Worked example: tuning the strain normal to the plane of Zr2Hf3N5 (R-3m) through the biaxial strain in the (0001) plane

Using UPET 0.3.1 and PET-MAD-S 1.6, we search for the biaxial strain in the (0001) plane at which Zr2Hf3N5 (R-3m) reaches a strain normal to the plane of -1.68 % within 0.20 %. Calculations are available only at the following settings: -2, -1, +1 and +2 %.

We begin at -1 % and obtain 0.93 %. The value so far is too high. Because a crystal that is stretched in a plane usually gets thinner across it, the next setting should lie on the side this indicates, so we try +1 %. It gives -0.89 %. Drawing a straight line through the last two points gives an estimate of about +1.9 %. We run the nearest setting, +2 %, and get -1.74 %. We have reached the target of -1.68 % within the tolerance, so we stop.